Sought is a crystal among 10 crystals of space group Imm2 whose volume per atom lies within 0.60 Å³ of 12.89 Å³. Calculations use MACE-MPA-0 in MACE, one candidate after another.

Known in advance is the mean atomic mass of every candidate:

\begin{tabular}{lr}
\hline
candidate & mean atomic mass (u) \\
\hline
Zn2Hg2SnS5 & 81 \\
SrRu2PbO6 & 59 \\
Ga2Sb3AsN4 & 64 \\
Sc3AlN4 & 27 \\
InB2P3 & 38 \\
In3Sb2P & 103 \\
Al5CoPd3 & 57 \\
AlIn2As2P & 73 \\
Ga3Sb2As & 88 \\
NaInCuS3 & 50 \\
\hline
\end{tabular}

Earlier results for crystals of space group Imm2 show that those with a higher mean atomic mass mostly have a larger volume per atom. This guides the choice of the next candidate.

The search begins with In3Sb2P, which gives 32.52 Å³.

That is too high, so a crystal with a lower mean atomic mass comes next: InB2P3, with a mean atomic mass of 38 u. It gives 15.30 Å³.

From the last two results, a linear estimate points to a mean atomic mass of about 29 u. Of the remaining crystals, Sc3AlN4, at 27 u, is nearest. It gives 12.61 Å³.

Since this result meets the target within the tolerance, this crystal is the answer.